## Screening of crystals of the WC type for a target density

PBEsol calculations in VASP are used to identify, among 12 crystals of the WC type, a crystal whose density equals 16.3 g/cm³ within 0.3 g/cm³. One candidate is calculated at a time.

The mean atomic mass of each candidate, known beforehand, is listed below.

| candidate | mean atomic mass (u) |
|---|---|
| BiP | 120.0 |
| TaAs | 127.9 |
| NbTe | 110.3 |
| PtSe | 137.0 |
| HfTi | 113.2 |
| SrTe | 107.6 |
| KLi | 23.0 |
| CoO | 37.5 |
| PbS | 119.6 |
| HfS | 105.3 |
| MoP | 63.5 |
| RuW | 142.5 |

In previous results for crystals of the WC type, the mean atomic mass and the density tend to rise together, so a higher mean atomic mass is taken to indicate a higher density when candidates are selected.

1. A value of 7.7 g/cm³ is obtained for PbS, the first candidate.
2. A higher mean atomic mass is sought next because the value is too low, and RuW, with a mean atomic mass of 142.5 u, gives 16.2 g/cm³.

With this value, the target of 16.3 g/cm³ is reached, and this crystal was taken as the answer after two runs.